We look for the strain along [110] under uniaxial stress at which SiC (zinc blende) has a volume per atom of 10.41 Å³. A difference of 0.01 Å³ is allowed. The runs use MEAM in LAMMPS. Only a fixed set of settings can be used. These are 0, +1, +2 and +3 %.

We begin with 0 % and obtain 10.36 Å³.

With the value too low, and knowing that stretching a crystal usually gives it more volume, we choose +1 %. This run gives 10.41 Å³. That is within the tolerance, so the search stops here.